### Finding the share of Si replaced by Ge that gives TiSi2 (Fddd) a set density

We calculate the density of TiSi2 (Fddd) with PBEsol in GPAW 26.7.0 at several values of the share of Si replaced by Ge until it equals 5.6 g/cm³ within 0.1 g/cm³. Runs are possible only at 0, 25, 50, 75 and 100 %.

The first run, at 0 %, gives 4.2 g/cm³. With the extreme setting the value is too low, which leaves settings on one side only. 25 % comes next and gives 4.9 g/cm³. A straight line through the last two runs reaches the target near 50 %. The nearest available setting, 50 %, gives 5.6 g/cm³. This matches 5.6 g/cm³ within the tolerance. The search ends after three runs.